Calculations with PBEsol in the unnamed code show at which biaxial strain in the (001) plane the density of Zr4CN3 (Pm-3m) comes to 7.504 g/cm³, within 0.030 g/cm³. Only the settings -2.4, -1.2, 0, +1.2 and +2.4 % are available for runs.

We start at +2.4 %. The result is 6.957 g/cm³. The current result is too low. Because stretching a crystal usually lowers its density, the search turned to +1.2 %, which gave 7.094 g/cm³. The last two runs suggest, on a straight line, about -2.4 %. So the next run is at -2.4 %, the nearest setting. It gives 7.525 g/cm³. This meets the target of 7.504 g/cm³ within the tolerance. The search ends after three runs.